This section looks for a crystal among 13 crystals of space group P3m1 whose maximum zone-centre phonon frequency without LO shift is 182 cm⁻¹, give or take 10 cm⁻¹. Candidates are calculated one by one with SevenNet-l3i5 in SevenNet.

From earlier calculations, we have the following values of bulk modulus for the candidates.

```
candidate	bulk modulus (GPa)
HfTi4CrN6	224.7
Co2Ni2SiGe	213.3
CaZnCdO3	92.8
ZrMoCN	288.0
ZnHgSe2	47.2
Cd4SiGeO8	93.9
Si5Sn7	53.3
Al5Ni2Cu2Pt	134.7
Cd2HgSeS2	49.8
GaInN2	140.8
Si11Pb	70.8
AlGa4InAs6	55.2
ZnCd2CuO4	109.2
```

For crystals of space group P3m1, a higher bulk modulus has mostly gone along with a higher maximum zone-centre phonon frequency without LO shift in earlier results. That trend guides which candidate to try.

1. Starting with Cd4SiGeO8, the calculation gives 864 cm⁻¹.
2. Too high, so a lower bulk modulus is called for. The next choice is Cd2HgSeS2, at 49.8 GPa, and it yields 264 cm⁻¹.
3. The last result is too high, which points to a crystal with a lower bulk modulus. For ZnHgSe2, with 47.2 GPa, we get 186 cm⁻¹.

This crystal fits the target of 182 cm⁻¹, which ends the search.